**Finding the biaxial strain in the (001) plane at which Ta2WMoS8 (Cm) reaches a chosen density**

This part asks at which biaxial strain in the (001) plane the density of Ta2WMoS8 (Cm) comes to 6.58 g/cm³, with a tolerance of 0.01 g/cm³. To answer this, calculations were run with r2SCAN+D3(BJ) in the unnamed code. No settings other than 0, +0.8, +1.6 and +2.4 % can be used in the calculations.

A first run is made at 0 %, and it gives 6.65 g/cm³.

At this stage the value is too high. Since stretching a crystal usually lowers its density, the search moved to +1.6 %, and the calculation there gave 6.50 g/cm³.

From the last two runs, a straight line would reach the target near +0.75 %. Since the nearest available setting is +0.8 %, the next run uses it and gives 6.57 g/cm³.

With this value inside the tolerance, the search is finished.